The target is a mean nearest-neighbour distance of 2.2213 Å for NiSi (Pnma), with a tolerance of 0.0020 Å, and the setting to be varied is the thickness of a film with (001) faces. The calculations are done with r2SCAN in the unnamed code. It should be kept in mind that the runs are restricted to the settings 5.5, 8.3, 11 and 13.8 Å.

Starting at 11 Å, the calculation returns 2.2602 Å. The result so far is too high, but with only one point the direction of change is not yet known. A second run at 5.5 Å gives 2.2213 Å. The value now agrees with the target of 2.2213 Å within the tolerance, and the search is complete after two runs.